The question is which of 13 crystals that contain oxygen reaches a Debye temperature of 878.4 K, within 20.0 K. I compute the candidates one by one with LDA in GPAW.

From earlier calculations, I already have the volume per atom for every candidate:

```
candidate          structure  volume per atom (Å³)
HfSnO3      cubic perovskite                 13.51
BaTiO3                   R3m                 12.39
Si3SnO8                 Pmmm                  8.79
InCuO2                  R-3m                 13.19
Ba2NbAlO6              Fm-3m                 12.22
InAsO4                I4_1/a                 10.57
NbAlPb2O6              Fm-3m                 11.62
Ca3ZnO4                Pm-3m                 12.24
CaGeO3      cubic perovskite                 10.23
SrTiO3      cubic perovskite                 11.51
BaSrZrTiO6             F-43m                 12.86
LaScAlBiO6                R3                 11.70
La2YAlO6                 R-3                 12.53
```

In earlier results for crystals that contain oxygen, the Debye temperature mostly falls as the volume per atom rises, so a larger volume per atom points to a lower Debye temperature. I picked candidates on that basis.

LaScAlBiO6 comes first, and its Debye temperature is 497.4 K. To bring the value up, I pick Si3SnO8, with a smaller volume per atom (8.79 Å³), and get 891.0 K. It matches the target of 878.4 K, so the search ends with this crystal.